# Selecting a crystal from crystals that contain niobium by its formation energy

The target is a formation energy of -0.62 eV/atom, within 0.10 eV/atom, and the candidates are 10 crystals that contain niobium. Calculations with HSE06 in the unnamed code are run for one candidate after another. The search is guided by the mean atomic mass, which is known for each candidate and listed here.

| candidate | mean atomic mass (u) |
|---|---|
| TiNbCN (P4mm) | 42 |
| SrNb6O16 (Amm2) | 39 |
| NbAlCu2 (P4/mmm) | 62 |
| NbW2CN2 (Cm) | 83 |
| Ti7NbC4 (R3m) | 40 |
| RbK2Nb3O9 (P3m1) | 39 |
| Ta2NbCo2Cu (I4/mmm) | 106 |
| Nb3B2 (P4/mbm) | 60 |
| Ti2NbMoN2 (Imm2) | 52 |
| BaSrCa2Nb2O9 (P-3m1) | 42 |

Among crystals that contain niobium, a higher mean atomic mass has mostly gone with a higher formation energy in earlier results. This trend guides the choice of candidates.

For the first candidate, BaSrCa2Nb2O9, the calculation gives -2.91 eV/atom.

To bring the value up, the next candidate should have a higher mean atomic mass. The choice is NbW2CN2, at 83 u, which gives -0.56 eV/atom.

The search is complete after two runs, because this crystal matches the target within the tolerance.